**Determination of the biaxial strain in the (100) plane that yields a prescribed density in Ge3Sn (P-4m2)**

The aim is a density of 5.41 g/cm³ for Ge3Sn (P-4m2), with a tolerance of 0.01 g/cm³. The required biaxial strain in the (100) plane is located by a series of GFN1-xTB calculations in tblite. The settings considered here are restricted to -1, 0, +1 and +2 %.

A first calculation at 0 % gives 5.36 g/cm³.

It is known that stretching a crystal usually lowers its density. With the current value too low, the calculation was therefore repeated at -1 %, which yielded 5.41 g/cm³.

The target is thus reached within the tolerance, and the search was completed after two runs.